Using PET-MAD-S 1.6 in UPET, we searched for the biaxial strain in the (0001) plane giving a density of 7.90 g/cm³ for TaNbAg2O6 (R3), to within 0.02 g/cm³. Runs were possible only at -3, -1.5, 0, +1.5 and +3 %.

At 0 %, the first result was 8.04 g/cm³.

+3 % came next and gave 7.78 g/cm³. It was chosen because the value had been too high and stretching a crystal usually lowers its density.

From a straight line through the last two points, the target lay at about +1.6 %. The run at +1.5 %, the nearest setting, gave 7.91 g/cm³.

This met the target of 7.90 g/cm³ within the tolerance after three runs in total.